### Protocol: selecting one of the crystals of space group Cmmm by its effective electron mass

The question is which of 9 crystals of space group Cmmm has an effective electron mass of 0.41 mₑ, within 0.02 mₑ. I calculate the effective electron mass for one candidate at a time with r2SCAN+D3(BJ) in the unnamed plane-wave code. Known values of the band gap, from earlier calculations, for each candidate:

```
candidate  band gap (eV)
GaAuF4              0.65
AlAuF4              0.92
HfGeO4              2.29
ZrGeO4              2.01
BaSrHf2O6           4.23
SnBr2F2             1.86
TiSiO4              1.50
ScAuF4              1.21
SnSiO4              3.11
```

I guide the choice by a trend seen in earlier results for crystals of space group Cmmm: those with a larger band gap mostly have a smaller effective electron mass.

I start with ScAuF4. Its effective electron mass comes out as 0.74 mₑ. The last value is too high. I continue with SnSiO4, whose band gap of 3.11 eV is larger, and get 0.30 mₑ. I estimate with a straight line through the last two results that the target lies at a band gap of about 2.63 eV. The nearest remaining candidate, HfGeO4 (2.29 eV), gives 0.37 mₑ. Linear estimate from the last two results: the target at a band gap near 1.82 eV. The closest remaining candidate is SnBr2F2, with 1.86 eV, and it yields 0.42 mₑ. This crystal is the one I was looking for, so the search ends here.